From a set of 11 crystals of space group Pmc2_1, a crystal with a mean nearest-neighbour distance of 2.5216 Å (tolerance 0.0200 Å) is sought. The calculations are carried out with MACE-MPA-0 in MACE 0.3.16, for one candidate at a time. The mean atomic mass of each candidate is already known and is listed below.

```
candidate  mean atomic mass (u)
Ti2SeS                       52
MnRuP2                       54
AlGaPN                       35
AlIn3N4                      53
ZnCuS2                       48
AlInAs2                      73
CoPtSiGe                     89
Mg2AgBiO4                    54
ScBN2                        21
VPt2Si3                      88
AlCoNO                       29
```

Earlier results for crystals of space group Pmc2_1 show that those with a higher mean atomic mass mostly have a larger mean nearest-neighbour distance. This trend guides the choice of the next candidate. Calculated first, ZnCuS2 gives a mean nearest-neighbour distance of 2.2972 Å. This lies below the target. With its higher mean atomic mass of 73 u, AlInAs2 is calculated next and gives 2.5259 Å. This crystal therefore meets the target of 2.5216 Å within the tolerance and is the one sought.